Using PET-MAD-S 1.6 in UPET 0.3.1, we calculate the bulk modulus of 11 crystals that contain gallium one at a time until one comes to 110 GPa, within 4 GPa. The formation energy of each candidate is known from earlier calculations and is listed below.

```
candidate        structure  formation energy (eV/atom)
AlGaIn2SbAs3          Amm2                       -0.36
AlGaIn2Sb4              Cm                       -0.23
Lu4AlGaIn4N10           Pm                       -0.93
Sc3GaC               Pm-3m                       -0.82
Al3GaSbAs3             R3m                       -0.46
GaIn3SbP3              R3m                       -0.30
Sr2Ta2GaIr4           C2/m                       -0.53
AlGa5InSb7             R3m                       -0.23
Ga2In4Sb3AsP2           P1                       -0.28
Al2GaAsN2            I-4m2                       -0.68
GaAs           zinc blende                       -0.44
```

Among crystals that contain gallium, a higher formation energy has mostly gone together with a lower bulk modulus in earlier results, and we use this to choose.

For the first candidate, AlGaIn2Sb4, the calculation gives 45 GPa.

Since this falls short, we choose a candidate with a lower formation energy, namely Sr2Ta2GaIr4 (-0.53 eV/atom). Its result is 109 GPa.

So this crystal is the answer, matching 110 GPa closely enough.